# Matching a target band gap within a set of crystals of space group P3m1

The task is to identify, among 14 crystals of space group P3m1, a crystal whose band gap equals 0.364 eV within 0.040 eV. Calculations are performed with PBE+D3 in CP2K for one candidate at a time. The following table lists the mean atomic mass of each candidate, which is already known.

```
candidate   mean atomic mass (u)
Ga3As2P                    65.00
ZnPbTe2                   131.94
Zn2Cd2TeS3                 72.42
ZnSiAsP                    49.84
Ga3AsP2                    57.67
Cd4Hg2Se5S                106.48
In2SbAs                   106.58
InBAs2                     68.87
CuInS2                     60.62
GaAlN2                     31.18
Na2Li2SeS3                 29.38
Ga2TeSe                    86.50
InAlSb2                    96.33
BaAlSiH                    48.35
```

The choice of candidate follows a trend seen in earlier results for crystals of space group P3m1: where the mean atomic mass is higher, the band gap is mostly smaller.

For ZnPbTe2, with which the search opens, the result is 0.311 eV.

Since the result lies below the target, we turn to a crystal with a lower mean atomic mass, namely In2SbAs at 106.58 u. It gives 0.000 eV.

The calculation for In2SbAs does not follow the rule of thumb and leaves the value further from the target. The mean atomic mass is therefore not the sole factor, and the search continues. Because the last result is too low, we move to InAlSb2, whose mean atomic mass of 96.33 u is lower. The calculation yields 0.294 eV.

By a straight line through the last two results, the target lies near a mean atomic mass of 93.89 u. Ga2TeSe comes closest among the rest (86.50 u) and gives 0.369 eV.

With this value inside the tolerance, the crystal sought has been found, and the search ends after four runs.